### Tuning the ionisation energy of AlGaIn2As4 (Cm) by thickness of a film with (010) faces

We look for the thickness of a film with (010) faces that brings the ionisation energy of AlGaIn2As4 (Cm) to 5.036 eV, to within 0.005 eV, calculating with PBE in VASP. The settings available for the runs were 4.2, 6.3, 8.4 and 10.5 Å, and no others.

Our first run is at 6.3 Å, and it comes out at 5.051 eV. This is too high, but a single point does not show the direction, so we make a second run at 4.2 Å. The result is 5.251 eV. That moved away from the target, so the next run is on the other side, at 8.4 Å, with 5.039 eV. The result at 8.4 Å, 5.039 eV, is close enough to 5.036 eV, and the search ends after three runs.